At which strain along [001] under uniaxial stress does the volume per atom of ZrHfO4 (Cmmm) reach 12.928 Å³, within 0.006 Å³? Calculations with PBE in VASP 6.6.1 answer this. The available settings are 0, +1, +2 and +3 %, and no others can be run.

The first run, at 0 %, gives 12.888 Å³.

The current result is too low, and stretching a crystal usually gives it more volume. The search therefore continues with +2 %, which gives 12.975 Å³.

A straight line through the last two runs reaches the target at about +0.9 %. The nearest available setting is +1 %, which gives 12.931 Å³.

This is within the tolerance. The search is complete.